Calculations with MACE-MPA-0 (MACE) were used to establish which share of La replaced by Y brings the volume per atom of La3NbO7 (Cmcm) to 13.84 Å³, with a tolerance of 0.09 Å³. Runs are restricted to 0, 33.3, 50, 83.3 and 100 %.

At 0 %, the initial value is 15.23 Å³. The first run was made at one end of the available range, and its result was too high. Only settings on one side of it therefore remain, and the next run uses 50 %, which gives 14.35 Å³. A linear estimate from the last two points puts the target near 79 %, so the next run is at 83.3 %, the closest available setting. It yields 13.78 Å³. Since this is within the tolerance, no further runs are needed, and the search is complete after three runs.

The table below collects every run from the preceding text, in the order of execution.

```
share replaced (%)  volume per atom (Å³)
0                                  15.23
50                                 14.35
83.3                               13.78
```